We want the thickness of a film with (11-20) faces at which MgO (wurtzite) has a minimum direct gap of 4.723 eV. A deviation of up to 0.008 eV is acceptable. The calculations use HSE06 in VASP. Before these calculations, all structures had been relaxed with r2SCAN. Only the settings 6.6, 9.9, 13.2 and 16.5 Å are open to us.

At 6.6 Å, the first run yields 4.559 eV. The first run used an extreme setting. Its value is too low. Only settings on one side remain. The next run uses 13.2 Å. It gives 4.695 eV. The direction was correct. The step was too short. At 16.5 Å, further along, the value is 4.718 eV. That result is close enough to the target of 4.723 eV. The search stops here.

Here is the full list of runs, in the order in which they were made.

| thickness (Å) | minimum direct gap (eV) |
|---|---|
| 6.6 | 4.559 |
| 13.2 | 4.695 |
| 16.5 | 4.718 |